**Selecting a crystal by minimum direct gap among films that contain tellurium**

Of 13 films that contain tellurium, one with a minimum direct gap of 2.796 eV, within 0.100 eV, is sought. Each candidate is calculated in turn with PBEsol in VASP. Values of mean nearest-neighbour distance from earlier calculations are as follows.

| candidate | crystal structure | film | mean nearest-neighbour distance (Å) |
|---|---|---|---|
| Mg4TeSeS2(11-20) | P3m1 | 4.2 Å | 2.4335 |
| MgZn2Te2Se(100) | Imm2 | 4.3 Å | 2.4917 |
| Zn3Te2Se(11-20) | P3m1 | 8.4 Å | 2.4950 |
| Cd3Hg3TeSe2S3(10-10) | P31m | 19.3 Å | 2.5547 |
| NaSbTe2(11-20) | R-3m | 6.5 Å | 3.0414 |
| Pb2TeS(010) | C2/m | 11.0 Å | 2.8947 |
| HgPb3Te3Se(010) | Amm2 | 12.1 Å | 2.8454 |
| Cd4HgTe5(11-20) | R3m | 4.6 Å | 2.7428 |
| Ge2BiSbTe5(010) | Cm | 12.1 Å | 2.8086 |
| MgHgTe2(11-20) | R3m | 4.6 Å | 2.7304 |
| Cd4Te2SeS(11-20) | R3m | 4.4 Å | 2.5958 |
| MgCdTeS(11-20) | P3m1 | 8.6 Å | 2.5094 |
| Zn2CdHg3Te6(010) | Cm | 20.1 Å | 2.6896 |

Earlier results for films that contain tellurium show that those with a larger mean nearest-neighbour distance mostly have a smaller minimum direct gap. This guides the choice among the candidates.

The first candidate is Zn2CdHg3Te6(010). Its minimum direct gap: 0.619 eV. Too low. Next candidate, smaller in mean nearest-neighbour distance: Mg4TeSeS2(11-20) (2.4335 Å), with 3.150 eV. The last two results, joined by a straight line, place the target near a mean nearest-neighbour distance of 2.4693 Å. MgZn2Te2Se(100), with 2.4917 Å, comes nearest and gives 2.426 eV. Result: no crystal found. From the results so far and the rule that guided the search, the wanted crystal should have a mean nearest-neighbour distance between 2.4335 Å and 2.4917 Å. No untried candidate lies in this interval. Closest result: Mg4TeSeS2(11-20), with 3.150 eV.